This search goes through 12 crystals of space group P-3m1, calculating one electron mean free path at 300 K at a time with r2SCAN in the unnamed code, until one comes within 0.50 nm of 9.96 nm.

The Fermi velocity of each candidate is known from earlier calculations and is listed below.

```
candidate  mean Fermi velocity (×10⁵ m/s)
Al3Ag                                11.0
TaMo2                                 7.4
TiMoC2                                3.5
CoAuSn2                               6.5
Ta2W                                  4.8
InAg2Au                              11.1
TiAg                                  2.3
VWC2                                  3.4
VMoC2                                 3.0
Nb2Mo                                 5.6
TaVC2                                 3.6
Zr2PC                                 3.3
```

In earlier results for crystals of space group P-3m1, the Fermi velocity and the electron mean free path at 300 K mostly rise together, so a higher Fermi velocity points to a longer electron mean free path at 300 K. This guides the choice.

First, we calculate VWC2. The result is 2.75 nm. The value falls short of the target, so we go to a higher Fermi velocity. For TaMo2 (Fermi velocity 7.4 ×10⁵ m/s), the result is 17.90 nm. From a linear estimate, a Fermi velocity of about 5.3 ×10⁵ m/s should hit the target. Of the remaining crystals, Nb2Mo is closest at 5.6 ×10⁵ m/s, and its result is 6.97 nm. Drawing a straight line through the previous two points, the target should be near a Fermi velocity of 6.1 ×10⁵ m/s. The nearest remaining candidate is CoAuSn2, at 6.5 ×10⁵ m/s, which gives 9.64 nm. That is close enough to 9.96 nm, and the search among the crystals is complete.